## Finding a target mean nearest-neighbour distance among crystals that contain gallium

Which of these 15 crystals that contain gallium has a mean nearest-neighbour distance of 2.469 Å, within 0.030 Å? Each candidate is calculated in turn, with PBEsol in VASP. The table gives the mean atomic mass, known for all candidates.

| candidate | mean atomic mass (u) |
|---|---|
| Ga3In5 (C2/m) | 97.9 |
| AlGa3In2Sb6 (Pmm2) | 99.7 |
| ScAlGaInN4 (P2/m) | 39.1 |
| GaIn2BSb4 (Pm) | 99.7 |
| Sc2GaInB2N6 (C2) | 31.7 |
| GaNi2Sb (Pmn2_1) | 77.2 |
| YAl2Ga5O12 (R3) | 34.2 |
| MgGaAu (P-62m) | 97.0 |
| GaInAsN (Pmc2_1) | 68.4 |
| Ga4SbAs2P (Pm) | 72.7 |
| LuGaAsP (Pmm2) | 87.6 |
| Al2GaSb2N (P3m1) | 63.5 |
| EuGa2 (P6/mmm) | 97.1 |
| GaInO2 (P6_3/mmc) | 54.1 |
| Sc3GaN4 (Cm) | 32.6 |

Among crystals that contain gallium, earlier results link the two properties. When the mean atomic mass is higher, the mean nearest-neighbour distance is mostly larger. The choice follows this. For Al2GaSb2N, the first candidate, the calculation gives 2.299 Å. Too low. Next comes a crystal with a higher mean atomic mass, GaNi2Sb (77.2 u). Result: 2.419 Å. A straight line through the last two results puts the target at a mean atomic mass of about 82.9 u. Of the candidates left, LuGaAsP comes nearest, at 87.6 u. It gives 2.484 Å. This crystal matches the target 2.469 Å. The search stops after three runs.